## The formation energy of crystals that contain lanthanum: a targeted search

The aim is to find, among 12 crystals that contain lanthanum, a crystal whose formation energy is -2.82 eV/atom to within 0.10 eV/atom. Candidates were calculated one after another using PBE in VASP.

The mean atomic mass is available for all candidates and is tabulated here.

| candidate | mean atomic mass (u) |
|---|---|
| LaFePtSn2 (I-4m2) | 125 |
| LaLuTl2S4 (C2/m) | 106 |
| La6MgIn (Cm) | 122 |
| La2VMnO6 (R-3) | 48 |
| La2Te2BrCl (Pmc2_1) | 108 |
| La2ZrPbO6 (R-3) | 67 |
| La4CdCo (F-43m) | 121 |
| La2ZnAgSb4 (P-4m2) | 117 |
| LaSc2TiO6 (I-42m) | 37 |
| La2Al4Cu3Ag3 (Amm2) | 75 |
| La2Ga9Ni3 (Cmcm) | 77 |
| La2CoNiSe6 (R-3) | 87 |

The selection is guided by earlier results for crystals that contain lanthanum: in these, a higher mean atomic mass mostly goes with a higher formation energy. The value obtained for La2Al4Cu3Ag3, the starting candidate, is -0.35 eV/atom. The next candidate is LaSc2TiO6, selected for its lower mean atomic mass of 37 u, since the previous value was too high. Its result is -3.08 eV/atom. The last two results define a straight line. It reaches the target at a mean atomic mass of about 41 u. Among those left, La2VMnO6 is closest, at 48 u, and gives -2.78 eV/atom. The result falls within the tolerance, so this crystal is the one that was looked for, and the search ends after three runs.